For Cu2Ir (I4/mmm), the biaxial strain in the (110) plane required for a volume per atom of 12.909 Å³ within 0.007 Å³ is located by successive CHGNet 0.3.0 runs in the chgnet package. Calculations are available only at the following settings: -1.5, -1, -0.5 and 0 %.

The search starts at 0 %, giving 13.053 Å³. The result so far is too high. Given that stretching a crystal usually gives it more volume, -0.5 % is chosen next and yields 13.002 Å³.

The linear estimate is -1.41 %. The nearest setting, -1.5 %, is calculated next and gives 12.911 Å³. This lies within the tolerance, and the search ends.